# Crystals of space group R-3m: finding a match for a target volume per atom

Which of these 13 crystals of space group R-3m has a volume per atom of 14.9 Å³, within 0.6 Å³? We find out by calculating volume per atom for one candidate after another with PBEsol in VASP.

Here's the mean atomic mass of each candidate, which we already know:

| candidate | mean atomic mass (u) |
|---|---|
| Hf4TiC5 | 82.2 |
| KGaO2 | 35.2 |
| SrMgTe2 | 91.8 |
| Cd | 112.4 |
| Si7Sn | 39.4 |
| Ti4NbN5 | 35.4 |
| CoPtMo2Si2 | 83.7 |
| Fe2PBr | 55.6 |
| HfNbSi2 | 81.9 |
| HfTiS4 | 59.1 |
| P | 31.0 |
| FeNi3 | 58.0 |
| Cd6As3P | 93.0 |

For crystals of space group R-3m, a higher mean atomic mass has mostly gone with a larger volume per atom in earlier results, so that's a useful guide here.

1. We begin with HfTiS4 and get a volume per atom of 16.9 Å³.
2. Since the result is above the target, we pick Fe2PBr with its lower mean atomic mass of 55.6 u. That gives 14.4 Å³.

This one meets the target of 14.9 Å³ within the tolerance, which makes it the crystal we were after.